### Finding the biaxial strain in the (001) plane that gives Al3InAs2P2 (Pm) a target density

At which biaxial strain in the (001) plane does the density of Al3InAs2P2 (Pm) reach 3.65 g/cm³, within 0.01 g/cm³? Calculations with GFN1-xTB in tblite answer this. Calculations are available only at the following settings: 0, +0.8, +1.6 and +2.4 %.

Starting at 0 %, the run gives 3.75 g/cm³. The value so far is too high. Since stretching a crystal usually lowers its density, the next run moves to +1.6 %, which gives 3.68 g/cm³. Drawing a straight line through the last two results puts the target near +2.29 %. At the nearest setting, +2.4 %, the result is 3.64 g/cm³. This lies within the tolerance of the target, so the search ends after three runs.

The runs described above are gathered here, with the earliest first.

| strain (%) | density (g/cm³) |
|---|---|
| 0 | 3.75 |
| 1.6 | 3.68 |
| 2.4 | 3.64 |